We want to find the biaxial strain in the (11-20) plane at which Fe2Ni (CdI2 type) has a density of 8.651 g/cm³, give or take 0.020 g/cm³. To get there we run PBEsol calculations in SIESTA. Keep in mind that runs are possible only at -3, -2, -1 and 0 %, and at no other setting.

A first run at 0 % gives 8.528 g/cm³.

The value so far is too low. We know that stretching a crystal usually lowers its density, so the next setting should be on the side this points to. That is −1 %, and it gives 8.642 g/cm³. Close enough, so no further runs are needed.